Exercise: screening crystals of space group Cmmm for a chosen density

The task is to find, among 10 crystals of space group Cmmm, a crystal whose density is 12.47 g/cm³ within 0.30 g/cm³. I run r2SCAN in the unnamed code for one candidate after another. The following table gives the known mean atomic mass of every candidate.

| candidate | mean atomic mass (u) |
|---|---|
| ZrNb2Pb3O9 | 69.5 |
| TiW3 | 149.8 |
| TaNb | 136.9 |
| Zr2VWO8 | 45.4 |
| NaTa2O5 | 58.1 |
| InPO4 | 35.0 |
| Cu3Rh | 73.4 |
| Al3Ag5 | 77.5 |
| MgIn2 | 84.6 |
| TaTeO | 108.2 |

Earlier results for crystals of space group Cmmm show that those with a higher mean atomic mass mostly have a higher density. I use this to choose the next candidate.

For TiW3, the first candidate, I get a density of 15.60 g/cm³. Too high. The next candidate should have a lower mean atomic mass, so I pick TaTeO (108.2 u), which gives 9.70 g/cm³. The last two results, joined by a straight line, point to a mean atomic mass of about 127.7 u. I pick TaNb, the nearest remaining candidate with 136.9 u, which gives 12.59 g/cm³. This is the crystal I was after, which ends the search.